## Determination of the biaxial strain in the (001) plane at which AgIO4 (I-42m) attains a given strain normal to the plane

Calculations with vdW-DF-C09 in SIESTA 5.4.2 are used to determine the biaxial strain in the (001) plane at which the strain normal to the plane of AgIO4 (I-42m) equals -1.0 %, within 0.1 %. Calculations can be carried out at the following settings only: -1, -0.5, +0.5 and +1 %.

At +0.5 %, the calculation yields -0.6 %.

The next setting is fixed by the observation that a crystal that is stretched in a plane usually gets thinner across it. As the present value is too high, the run is made at +1 %. It gives -1.0 %.

This value is accepted, as it lies within the tolerance of the target.